The aim is to locate the pressure for which the isotopically pure lattice thermal conductivity at 300 K of Mg2SiO4 (spinel) comes to 47 W/(m K) within 1 W/(m K), using PBEsol in VASP. The calculations can only be done at 0, 2.5, 5 and 7.5 GPa, not at values in between.

A first calculation at 5 GPa comes out at 42 W/(m K). The result lies below the target, and a second run at 0 GPa is needed to see which way the value moves. It comes out at 32 W/(m K). From a straight line through the last two runs, the target should be met at around 7.5 GPa. The closest setting is 7.5 GPa, and it gives 47 W/(m K). This is close enough to the target of 47 W/(m K), and the search ends after three runs.